We used GPAW with PBEsol to work out which thickness of a film with (100) faces gave SnO2 (P4_2/mnm) an electron affinity of 6.24 eV, allowing 0.02 eV either way. Only the settings 4.8, 7.2, 9.5 and 11.9 Å are admissible for the calculations.

At 7.2 Å, the starting point, the calculation gave 6.37 eV. The value so far was too high. One point could not tell us the direction, so a second run at 9.5 Å was needed, and it gave 6.50 eV.

The result moved away from the target, so 4.8 Å, on the other side, came next. It gave 6.23 eV. This result was close enough to the target of 6.24 eV, and the search ended after three runs.